The aim was to find the pressure that brings the volume per atom of Mg4CBr4 (I4/mmm) to 19.664 Å³, within 0.090 Å³. The calculations used SevenNet-l3i5 in SevenNet. Only the settings 0, 1.5, 3 and 6 GPa can be computed.

A first calculation at 0 GPa yielded 20.352 Å³. So far the result is too high. It is known that pressure lowers the volume per atom. The search therefore moves to 1.5 GPa. There the value is 19.867 Å³.

The direction was right, but the step too small. We therefore continued to 6 GPa and obtained 18.651 Å³. The runs at 1.5 GPa and 6 GPa enclose the target. The next run, at 3 GPa, gave 19.427 Å³. No available setting meets the tolerance. The results for 1.5 GPa and 3 GPa, two adjacent settings, lie on either side of 19.664 Å³. The better of these is 1.5 GPa, giving 19.867 Å³. Interpolating linearly between them, the target would be reached at about 2.2 GPa.